Looking through nitrogen-doped crystals that contain oxygen for a given substitution energy

Among 15 nitrogen-doped crystals that contain oxygen, I searched for one with a substitution energy of 5.3 eV, to within 0.1 eV, calculating candidates one by one with r2SCAN+rVV10 in the unnamed code. For reference, here is the change in volume per atom of every candidate from earlier calculations.

| candidate | crystal structure | defect | change in volume (%) |
|---|---|---|---|
| TaWO4 | P-42_1m | N-doped, cell of 24 atoms | 0.1 |
| RuO2 | Pa-3 | N-doped, cell of 48 atoms | 0.1 |
| Li3AsO4 | Pmn2_1 | N-doped, cell of 32 atoms | 1.0 |
| TaNbO5 | Pm | N-doped, cell of 28 atoms | −0.1 |
| SiO2 | P4_2/mnm | N-doped, cell of 24 atoms | 0.9 |
| LuScAl2O6 | P-3m1 | N-doped, cell of 30 atoms | 0.7 |
| BaGeB2O6 | R-3 | N-doped, cell of 40 atoms | 0.5 |
| PbO2 | Pbcn | N-doped, cell of 24 atoms | 1.3 |
| CaV2O5 | Pmmn | N-doped, cell of 32 atoms | −0.1 |
| SrCu2O3 | Cmmm | N-doped, cell of 36 atoms | 0.2 |
| Ga2CO | R3m | N-doped, cell of 28 atoms | −0.7 |
| MoO3 | P2_1/m | N-doped, cell of 32 atoms | 0.4 |
| Sr2RuO4 | I4/mmm | N-doped, cell of 35 atoms | 0.5 |
| MgCu2O3 | Pmmn | N-doped, cell of 48 atoms | −0.2 |
| MgGeSn4O6 | Pmm2 | N-doped, cell of 24 atoms | −0.2 |

For nitrogen-doped crystals that contain oxygen, earlier results suggest that the substitution energy is mostly higher when the change in volume per atom is larger. I pick the next candidate with this in mind.

1. The first candidate is N-doped SrCu2O3, and its substitution energy comes out as 3.6 eV.
2. The value falls short, so the next candidate is N-doped Li3AsO4, with the larger change in volume per atom of 1.0 %. I get 5.2 eV.

That matches the target of 5.3 eV, so the search ends here after two runs.